Calculations with PET-OMAD-S in UPET are used to find out at which biaxial strain in the (001) plane the volume per atom of SnSiO4 (Cmmm) equals 10.028 Å³, within 0.020 Å³. Only the following settings are available for runs: 0, +0.8, +1.6 and +2.4 %.

We begin at 0 % and obtain 9.930 Å³. At this stage the value is too low. Physics helps with the next step: stretching a crystal usually gives it more volume. We therefore choose +1.6 %, which gives 10.150 Å³. From a straight line through the last two points we estimate +0.71 %. The closest setting available is +0.8 %, giving 10.039 Å³. With 10.039 Å³ at +0.8 %, the target is met. In total we needed three runs.